The share of P replaced by C is varied for TaWMoP3 (Cm). The aim is a lattice parameter a of 8.417 Å, with a tolerance of 0.008 Å. GPAW computes each run with PBEsol. Only the following settings can be computed: 0, 5.56, 11.11 and 16.67 %.

We start at 11.11 %. The result is 8.439 Å.

The value lies above the target. The direction is not yet known. So we try 0 %, which gives 8.557 Å.

This moved away from the target. We turn around and try 16.67 %. The value is 8.398 Å.

No available setting meets the target of 8.417 Å. It falls between the results for 11.11 % and 16.67 %. These two settings are neighbours. Neither is close enough. The nearer one is 16.67 % at 8.398 Å. Linear interpolation puts the target near 14.1 %.

The next table gives each run from this solution in sequence.

| share replaced (%) | a (Å) |
|---|---|
| 11.11 | 8.439 |
| 0 | 8.557 |
| 16.67 | 8.398 |